Among 13 crystals of space group R3, one with a Debye temperature of 681.7 K to within 10.0 K was sought. Candidates were calculated one at a time with SevenNet-0 in SevenNet.

Listed below is the mean nearest-neighbour distance for each candidate, as known from earlier calculations.

| candidate | mean nearest-neighbour distance (Å) |
|---|---|
| Mg2TiSiO6 | 1.874 |
| GaHgSn2O6 | 2.081 |
| Mg2TiGeO6 | 1.952 |
| Li7TiO6 | 1.937 |
| ZnCdSiGeO6 | 1.884 |
| Mg2ZrGeO6 | 1.986 |
| Li2TaPO6 | 1.803 |
| Sc2AlRuO6 | 1.977 |
| Mg2HfGeO6 | 1.982 |
| Ti2RuBiO6 | 2.032 |
| AlInGeSnO6 | 1.987 |
| Al3InO6 | 1.909 |
| Fe2RuBiO6 | 2.058 |

Earlier results for crystals of space group R3 show that those with a larger mean nearest-neighbour distance mostly have a lower Debye temperature. This trend guided the choice of candidates.

To begin, Mg2HfGeO6 is taken, giving a Debye temperature of 519.8 K.

Since the value is below the target, the next choice is Al3InO6, whose mean nearest-neighbour distance is smaller at 1.909 Å. The result is 684.2 K.

The search thus ends with this crystal, which meets the target within the tolerance.